I want to find, among 10 crystals that contain nitrogen, one with a minimum direct gap of 1.158 eV, within 0.060 eV. I compute the candidates one after another with r2SCAN in GPAW 26.7.0. The crystal structures were relaxed beforehand with PBEsol. I use the known mean atomic mass of each candidate, given in this table:

\begin{tabular}{lr}
\hline
candidate & mean atomic mass (u) \\
\hline
Sr2ZnN2 (I4/mmm) & 54 \\
ScAl3N4 (Pm-3m) & 23 \\
Al3InAs3N (Cm) & 54 \\
YSc3InN5 (Cm) & 41 \\
Y2GaBN4 (P3m1) & 39 \\
CuCNO (R3m) & 26 \\
Ga3In2N5 (C2) & 51 \\
Sc2InN3 (I4/mmm) & 41 \\
ScN (NiAs type) & 29 \\
Ti2N2O (Cmc2\_1) & 28 \\
\hline
\end{tabular}

For crystals that contain nitrogen, earlier results show the mean atomic mass and the minimum direct gap mostly moving in opposite directions: a higher mean atomic mass, a smaller minimum direct gap. I choose the candidates with this in mind.

1. My first calculation is for Ti2N2O. It gives 2.537 eV.
2. The value is above the target. I move to Sr2ZnN2, whose mean atomic mass is higher (54 u), and obtain 1.160 eV.

The result is close enough to 1.158 eV, so this crystal is my answer.